Finding a target elastic constant C11 among crystals of three elements

Using PET-MAD-S 1.6 in UPET, we calculate the elastic constant C11 of 14 crystals of three elements one at a time until one reaches 160.66 GPa, within 20.00 GPa.

Earlier calculations give the mean nearest-neighbour distance of each candidate:

| candidate | structure | mean nearest-neighbour distance (Å) |
|---|---|---|
| Zr3HfN4 | P4/mmm | 2.26 |
| GaIn4As5 | I-4 | 2.55 |
| GaIn6Sb7 | R3m | 2.79 |
| Al2GaH9 | P-3m1 | 1.70 |
| KTe2Se6 | R-3m | 2.72 |
| Cs2NaI3 | P-3m1 | 3.57 |
| ZrTiC2 | P6_3mc | 2.09 |
| Si4SnC3 | P3m1 | 1.95 |
| Hf4CN3 | Pm-3m | 2.28 |
| IrRuGe | P6_3/mmc | 2.54 |
| B2PN | P-4m2 | 1.74 |
| InCuSn | R-3m | 2.74 |
| HfTi2N3 | I4/mmm | 2.10 |
| K2IBr | P4/mmm | 3.57 |

For crystals of three elements, earlier results link a larger mean nearest-neighbour distance to a lower elastic constant C11 in most cases. We let this steer the search.

Our first choice, IrRuGe, yields 202.79 GPa. Since the value lies above the target, we move to a larger mean nearest-neighbour distance and take KTe2Se6, at 2.72 Å. It yields 26.93 GPa. A straight line through the last two results puts the target at a mean nearest-neighbour distance of about 2.58 Å. Of the candidates left, GaIn4As5 comes nearest (2.55 Å), and it gives 86.87 GPa. After three runs, we stop the search. The rule and the results point to a mean nearest-neighbour distance between 2.54 Å and 2.55 Å, and no candidate we have not yet tried lies in that window. IrRuGe comes closest, with 202.79 GPa.